# Search for the strain along [001] under uniaxial stress that gives Ti2Nb2CN3 (Cmmm) the wanted volume per atom

For Ti2Nb2CN3 (Cmmm), the strain along [001] under uniaxial stress was sought at which the calculated volume per atom equals 10.40 Å³ within 0.01 Å³. All runs used PBE in SIESTA. At -2.25, -1.5, -0.75 and 0 %, and at no other setting, runs could be performed.

At 0 %, the initial value is 10.47 Å³. It is known that stretching a crystal usually gives it more volume. With the current value too high, -1.5 % is chosen next and yields 10.40 Å³. Thus -1.5 % is the setting sought, with 10.40 Å³, reached in two runs.